# Notes on biaxial strain in the (001) plane and the target mean nearest-neighbour distance of Si3Ge5 (Cm)

The mean nearest-neighbour distance of Si3Ge5 (Cm) should come to 2.4182 Å (tolerance 0.0010 Å). The biaxial strain in the (001) plane is varied, and each setting is calculated with PET-MAD-S 1.6 in UPET. We can set up runs at 0, +1, +2 and +3 % and at no other setting.

At 0 % the result is 2.3935 Å. Stretching a crystal usually moves its atoms apart. With the value too low, that points to +2 % as the next setting. Result: 2.4100 Å.

On a linear estimate the target lies at about +3.0 %. The closest setting that can be run is +3 %: 2.4177 Å. Close enough to 2.4182 Å. Stopped after three runs.